At what biaxial strain in the (001) plane does the volume per atom of SrRuO3 (I4/mcm) reach 11.68 Å³, within 0.02 Å³? Calculations with PBEsol in Quantum ESPRESSO answer this. Only -1.5, 0, +1.5 and +3 % are open to calculation.

We start at 0 % and get 11.89 Å³.
Current value: too high. Because stretching a crystal usually gives it more volume, we move to -1.5 %. Result: 11.69 Å³.
This is within the tolerance. The search ends.